I tried to determine the pressure at which TaAs (I4_1md) reaches an elastic constant C13 of 176.3 GPa, allowing a deviation of 2.0 GPa. All runs were done with PBEsol in VASP 6.6.1. My calculations are limited to the settings 0, 4, 8 and 12 GPa.

At 0 GPa, where I began, the value came out as 132.5 GPa.

I began with the extreme setting, but the value it gave was too low. All remaining settings lay on one side of it. With 8 GPa I obtained 161.5 GPa.

The straight line through the two most recent points meets the target at about 12.1 GPa, so I chose 12 GPa as the nearest possible setting. This gave 175.9 GPa.

Since this lies within the tolerance, I took it as the final result and stopped.